# Selecting from crystals that contain nitrogen by band gap

Calculations with HSE06+D3(BJ)-ATM in the unnamed code are used to find which of 16 crystals that contain nitrogen has a band gap of 2.134 eV. Candidates are taken one by one, and a deviation of up to 0.100 eV is accepted. The crystal structures were relaxed beforehand with PBEsol. The mean atomic mass of every candidate is known beforehand:

```
candidate           mean atomic mass (u)
AlIn5N6 (P3m1)                      57.1
Sc2AlIn3N6 (Cm)                     45.4
TiSiN2O (Cc)                        24.0
Mg2SiSnN4 (Pm)                      31.4
Y2InN3 (P-3m1)                      55.8
Al2Ga3InN6 (P3m1)                   38.5
Y2Al5GaN8 (P4/mmm)                  30.9
Mg4Si3SnN8 (P3m1)                   25.8
TaGaN2 (P3m1)                       69.7
NaPN2 (I-42d)                       20.5
Al3Ga2InN6 (Cm)                     34.9
Sc4AlInN6 (Pm)                      33.8
Ga2InN3 (I-4m2)                     49.4
AlB5N6 (P3m1)                       13.8
InAlN2 (R3m)                        42.5
ZrSiN2O (Cc)                        32.7
```

Previous results for crystals that contain nitrogen suggest a link: a higher mean atomic mass mostly comes with a smaller band gap. The choice of candidates follows this.

The first candidate is Mg2SiSnN4. Its band gap comes out as 1.408 eV. That is too low, so the next candidate has a lower mean atomic mass: Mg4Si3SnN8, with 25.8 u. It gives 2.125 eV. This is the crystal the search was aiming for.